# Search over biaxial strain in the (0001) plane for a wanted density of B2PN (P3m1)

Using UPET with PET-OMat-S, the search determines the biaxial strain in the (0001) plane at which the density of B2PN (P3m1) equals 3.06 g/cm³, within a tolerance of 0.01 g/cm³. Calculations are limited to a fixed set of settings, namely -1.5, -0.75, 0, +0.75 and +1.5 %.

Starting at +0.75 %, the workflow obtains 3.10 g/cm³. The value obtained so far is too high. Because stretching a crystal usually lowers its density, the search moves to +1.5 %, which gives 3.06 g/cm³. This meets the target within the allowed tolerance, and the search ends with two runs in total.